At which thickness of a film with (11-20) faces does the electron affinity of Zn3CdSe2S2 (P3m1) come to 3.133 eV, within 0.040 eV? We find out with revPBE in GPAW. PBE provides the relaxed structures. The calculations here start from them. Only a fixed set of settings is available: 4, 6, 8 and 10 Å.

At 6 Å the calculation gives 3.662 eV. The result lies too high. A single run cannot show the trend. We test 10 Å and get 3.857 eV.

The step makes things worse. We reverse and try 4 Å. This gives 3.128 eV. This lies within the tolerance of the target, so the search ends.